### Finding the right biaxial strain in the (100) plane for a chosen density in Ga5InSe4S2 (Cm)

The goal is a density of 4.665 g/cm³ for Ga5InSe4S2 (Cm), give or take 0.003 g/cm³. The question is what biaxial strain in the (100) plane gets there. We use MACE-MPA-0+D3(BJ) calculations in MACE 0.3.16 to find out. Runs were possible at a fixed set of settings only. These were 0, +1.2, +2.4 and +3.6 %.

The search begins at 0 %, with a result of 4.744 g/cm³. The current value is too high. Here the physics helps, since stretching a crystal usually lowers its density. The next setting is therefore +2.4 %. It gives 4.666 g/cm³. That meets the target of 4.665 g/cm³, so the search is over.